This section determines the strain along [001] under uniaxial stress for which BaNi2As2 (I4/mmm) has a density of 6.618 g/cm³, with a tolerance of 0.005 g/cm³. The calculations were done with MACE 0.3.16 at the MACE-MPA-0 level. Runs are limited to -1.5, 0, +1.5 and +3 %.

The search starts at 0 %, with a result of 6.651 g/cm³.

So far the value is too high. It is known that stretching a crystal usually lowers its density. The next setting is therefore +3 %, which gives 6.580 g/cm³.

The linear estimate is +1.4 %. The next run is therefore at +1.5 %, and it gives 6.616 g/cm³.

The result is within the tolerance, so no further runs are needed. Total: three runs.